# Finding the thickness of a film with (11-20) faces that gives FeCo (WC type) a target mean nearest-neighbour distance

The target is a mean nearest-neighbour distance of 2.398 Å for FeCo (WC type), with a tolerance of 0.001 Å, and the setting to be varied is the thickness of a film with (11-20) faces. The calculations are done with PBE in VASP. Runs can be carried out only at 5, 6.2, 7.5 and 8.7 Å, so the answer has to be found among these settings.

Starting at 5 Å, the calculation returns 2.396 Å.

With the first run at an extreme setting and its value too low, all remaining choices lay on one side. Of these, 7.5 Å was taken next. Its result was 2.412 Å.

The runs at 5 Å and 7.5 Å fall on either side of the target, and so 6.2 Å, lying between them, is chosen next. It yields 2.398 Å.

With 2.398 Å at 6.2 Å, the target of 2.398 Å is met, after three runs in total.